One at a time, 13 crystals of space group C2/m are calculated with r2SCAN+D3(BJ) in the unnamed code until one has an effective hole mass of 0.602 mₑ, within 0.070 mₑ. Earlier calculations supply the following values of minimum direct gap:

| candidate | minimum direct gap (eV) |
|---|---|
| MgP2O6 | 6.232 |
| KHf2BiO6 | 3.679 |
| InSbS | 1.600 |
| SnSeS | 1.399 |
| MgSb2O6 | 2.158 |
| KZr2BiO6 | 3.601 |
| ZrHf2Te2S4 | 1.071 |
| KTi2BiO6 | 2.890 |
| Al2Se5 | 1.773 |
| Sn2SeS3 | 1.423 |
| Pt2Sn3S10 | 1.796 |
| Ge3As2P | 0.763 |
| H4C9N2O | 1.770 |

In earlier results for crystals of space group C2/m, minimum direct gap and effective hole mass mostly rise together, a larger minimum direct gap coming with a larger effective hole mass. The next candidate is chosen accordingly.

First comes Sn2SeS3, which gives 0.470 mₑ. The value is too low, so InSbS is tried next for its larger minimum direct gap of 1.600 eV. It gives 0.598 mₑ. This crystal is the one looked for, found after two runs.